Among 11 crystals of space group P4mm that contain oxygen, I searched for one whose minimum direct gap is 1.43 eV to within 0.05 eV. Each candidate was calculated separately with WC in Quantum ESPRESSO. The geometries come from a prior relaxation with PBEsol. Below, each candidate is shown with its mean atomic mass, known in advance.

```
candidate   mean atomic mass (u)
SrZrTiPbO6                  53.0
Ba2TiPbO6                   62.6
PbTiO3                      60.6
BaTiO3                      46.6
CaSn3Pb2O9                  63.6
TiPbSO2                     63.8
Ba2ZrTiO6                   51.0
BaSrTi2O6                   41.7
NaNbO3                      32.8
CaTi3Pb2O9                  49.5
TiPbTeO2                    82.9
```

Earlier results for crystals of space group P4mm that contain oxygen show that those with a higher mean atomic mass mostly have a smaller minimum direct gap. I use this to guide the choice.

I began with SrZrTiPbO6, whose minimum direct gap I calculated as 2.29 eV.

The result is above the target. Next came TiPbSO2, with a higher mean atomic mass of 63.8 u, which gave 1.42 eV.

This crystal is the one I was looking for.